**Finding a crystal with a wanted formation energy among crystals that contain lanthanum**

We want to find, among 9 crystals that contain lanthanum, one with a formation energy of -1.12 eV/atom give or take 0.10 eV/atom. Each candidate is calculated in turn using Quantum ESPRESSO with PBE. Here is the volume per atom for each candidate, as found in earlier calculations.

| candidate | volume per atom (Å³) |
|---|---|
| KLaBi (I4/mmm) | 42.05 |
| LaBiS3 (P3m1) | 26.60 |
| La2MnCoSi2 (P-4m2) | 20.35 |
| LaNbO4 (I4_1/a) | 14.45 |
| La3YZr4O14 (R-3m) | 14.26 |
| LaIn3B4O12 (R32) | 11.89 |
| NaLaBiI (P4/mmm) | 36.26 |
| Ba2LaRuO6 (R-3) | 16.02 |
| La3TiAl2O9 (P4/mmm) | 11.59 |

Among crystals that contain lanthanum, a larger volume per atom has mostly gone with a higher formation energy in earlier results, and the search uses this to choose candidates.

We start with LaNbO4, which gives -3.17 eV/atom. Since we fell short, the next choice is NaLaBiI, with a larger volume per atom of 36.26 Å³. Its result is -1.08 eV/atom. The result lies within the tolerance, which makes this crystal the answer.